Goal: a lattice thermal conductivity at 300 K of 445.1 W/(m K) for SiC (zinc blende), within 3.0 W/(m K), by adjusting the biaxial strain in the (110) plane. All runs use PET-MAD-S 1.6 in UPET. The available settings are 0, +0.5, +1 and +1.5 %. I cannot run the calculation at any other value.

At 0 %, the first calculation yields 470.8 W/(m K). Because the first run, at the end of the range, gave a value that was too high, I could only move in one direction. I chose +1 % and obtained 428.9 W/(m K). From the last two runs, a linear estimate gives roughly +0.61 %. I use +0.5 %, as close as the settings allow, and get 447.0 W/(m K). The search is complete after three runs, as the result falls within the tolerance.

The following table gives the complete sequence of runs, in the order I ran them.

```
strain (%)  lattice thermal conductivity at 300 K (W/(m K))
0                                                     470.8
1                                                     428.9
0.5                                                   447.0
```